The question was at which share of Zr replaced by Hf the volume per atom of La2Zr2O7 (Fd-3m) reaches 14.464 Å³, within 0.005 Å³. It was answered by calculations with PBE in the unnamed code. Runs can only be carried out at the following settings: 0, 25, 50, 75 and 100 %.

The first run, at 25 %, gave 14.519 Å³. Too high a value was obtained, and one run does not show which way to go. A second run at 50 % gave 14.493 Å³.

The last two runs, joined by a straight line, reach the target at about 78 %. The run at 75 %, the nearest available setting, gave 14.467 Å³. The target of 14.464 Å³ is met within the tolerance, so no further runs were needed.